We are looking for a crystal among 13 crystals of three elements whose Debye temperature is 472.9 K to within 20.0 K. The Debye temperature is calculated for one candidate after another, using PBEsol in VASP. For each candidate, the mean nearest-neighbour distance is known from previous calculations. These values are collected here.

```
candidate	mean nearest-neighbour distance (Å)
LuNi2Si2 (I4/mmm)	2.408
Rb2Zr2O5 (P4/mmm)	2.231
CoNiB2 (Amm2)	1.932
Y4As2S3 (P-6m2)	2.717
GdAuSn (half-Heusler)	2.894
AlCu2Mo3 (P4/mmm)	2.633
HfTiSi4 (F222)	2.576
CdTiO3 (R3c)	1.942
AlRu3Si2 (P-3m1)	2.506
Zr2N2O (I4/mmm)	2.035
Ti3AlB (Pm-3m)	2.291
KAg3Br4 (Pm-3m)	2.929
GeSnPb2 (P-4m2)	2.797
```

Earlier results for crystals of three elements show that those with a larger mean nearest-neighbour distance mostly have a lower Debye temperature. We used this to guide our choice of candidates.

1. First we calculate GdAuSn, which gives 225.1 K.
2. That is too low. The next candidate should have a smaller mean nearest-neighbour distance, so we choose LuNi2Si2, with 2.408 Å, and obtain 409.9 K.
3. Drawing a straight line through the last two results, we expect the target near a mean nearest-neighbour distance of 2.242 Å. The closest remaining candidate is Rb2Zr2O5 (2.231 Å), which yields 377.2 K.
4. The result for Rb2Zr2O5 moved away from the target, against the rule of thumb. So the mean nearest-neighbour distance is not all that counts, and we continue the search. Since we are below the target, we look for a smaller mean nearest-neighbour distance. For Zr2N2O it is 2.035 Å, and the result is 388.6 K.
5. The result is below the target. Following the rule of thumb, we turn to a smaller mean nearest-neighbour distance and try CoNiB2 (1.932 Å), which gives 726.1 K.
6. If the result changes linearly with the mean nearest-neighbour distance through the last two points, the target lies at about 2.009 Å. We therefore take CdTiO3, whose mean nearest-neighbour distance of 1.942 Å is the closest left, and get 482.3 K.

With this result the crystal meets the requirement, and the search stops.